Which of 14 crystals of space group P2_1 has a band gap of 7.26 eV, within 0.10 eV? To find out, we run HSE06 calculations in VASP, one candidate per run. Just so it's clear where the structures come from, they had been relaxed with PBEsol beforehand, not with the method used for these values. Each candidate comes with a known mean atomic mass:

```
candidate  mean atomic mass (u)
ScAlInN3                     38
WMoO6                        47
PdRuSi2                      66
AlPO4                        20
TiNbNO3                      34
TiSiO4                       23
SiGeN2O                      29
YAlInN3                      45
K2ZnCdO3                     43
ScTaO4                       48
AlInBN3                      32
ZrHfTi2O8                    41
NbAlO4                       31
HfNbNO3                      56
```

Here is what guides the choice: among crystals of space group P2_1, a higher mean atomic mass mostly goes with a smaller band gap, going by earlier results.

The first candidate is PdRuSi2, and it gives 0.00 eV. Below the target. Next is AlPO4, whose mean atomic mass is lower at 20 u, giving 7.29 eV. So the search is over, since this crystal is the one being looked for.